Among 10 films that contain gallium, which one has an electron affinity of 3.55 eV, within 0.07 eV? We calculate the electron affinity one candidate at a time with r2SCAN in VASP. The geometries used here come from an earlier relaxation with PBE. To start with, this is the band gap of each candidate from earlier calculations:

<table>
<tr><th>candidate</th><th>crystal structure</th><th>film</th><th>band gap (eV)</th></tr>
<tr><td>Sc2Al3GaN6(100)</td><td>C2/m</td><td>13.6 Å</td><td>1.1</td></tr>
<tr><td>GaInTe2(11-20)</td><td>R-3m</td><td>8.6 Å</td><td>0.3</td></tr>
<tr><td>AlGaO3(100)</td><td>–</td><td>12 Å, Al at the surface</td><td>3.6</td></tr>
<tr><td>Al10Ga5Sb6As9(100)</td><td>–</td><td>10 Å, Sb at the surface</td><td>0.6</td></tr>
<tr><td>AlGa2SbAs2(100)</td><td>I-4m2</td><td>8.4 Å</td><td>1.1</td></tr>
<tr><td>Ga2SbP(110)</td><td>–</td><td>9 Å, P at the surface</td><td>0.5</td></tr>
<tr><td>AlGa4As5(11-20)</td><td>R3m</td><td>8.1 Å</td><td>1.4</td></tr>
<tr><td>Sc3Al2GaN6(11-20)</td><td>–</td><td>9 Å, Ga at the surface</td><td>1.2</td></tr>
<tr><td>AlGaInP3(010)</td><td>Imm2</td><td>4.0 Å</td><td>2.0</td></tr>
<tr><td>Ga2AsN(11-20)</td><td>P3m1</td><td>7.3 Å</td><td>0.8</td></tr>
</table>

For films that contain gallium, earlier results show that the band gap and the electron affinity mostly move in opposite directions, with a larger band gap going along with a smaller electron affinity, and that guides the search. The first candidate is GaInTe2(11-20), with an electron affinity of 4.88 eV. The result is too high, so a crystal with a larger band gap comes next: AlGa4As5(11-20), with a band gap of 1.4 eV. It gives 3.95 eV. Following a straight line through the last two results lands at a band gap near 1.9 eV. AlGaInP3(010), at 2.0 eV, is the nearest remaining match, and it gives 3.75 eV. The value lies above the target. A crystal with a larger band gap should help, so AlGaO3(100) (3.6 eV) is next, giving 3.54 eV. So the search stops here, since this crystal is the one we were after, found after four runs.